## Screening crystals of space group I-42d for a given longitudinal speed of sound

This section searches 9 crystals of space group I-42d for a crystal with a longitudinal speed of sound of 3.9 km/s, allowing a deviation of 0.2 km/s. Calculations with PET-OMAD-S in UPET 0.3.1 are carried out for one candidate after another. The table below lists the volume per atom of each candidate, taken from earlier calculations.

| candidate | volume per atom (Å³) |
|---|---|
| CO2 | 7.6 |
| MgGeAs2 | 24.6 |
| GeO2 | 16.1 |
| ZnSnP2 | 22.3 |
| ZnSnSb2 | 30.9 |
| ZnSnAs2 | 25.1 |
| MgSiAs2 | 23.4 |
| GaAlN2 | 10.9 |
| BeSnSb2 | 27.5 |

Among crystals of space group I-42d, a larger volume per atom has mostly gone with a lower longitudinal speed of sound in earlier results, and the search makes use of this.

The calculation for CO2, the first candidate, gives 9.9 km/s.

Because the last result is too high, the search moves to a crystal with a larger volume per atom, namely BeSnSb2 (27.5 Å³). The result is 3.9 km/s.

That result is within the tolerance, so this is the crystal that was sought.